revTPSS calculations in VASP 6.6.1 are used to find at which thickness of a film with (001) faces the electron affinity of LiCl (rock salt) equals 0.949 eV, within 0.008 eV. Structures used here come from an earlier relaxation with PBEsol. The accessible settings are limited to 5.1, 7.6, 10.1 and 12.7 Å, and no intermediate values can be run.

At 5.1 Å, the first run gives 1.049 eV. With the first run at the end of the available range and its result too high, all remaining candidates lie on one side. 7.6 Å is tried next and gives 0.945 eV. The search is complete, since this value is within the tolerance.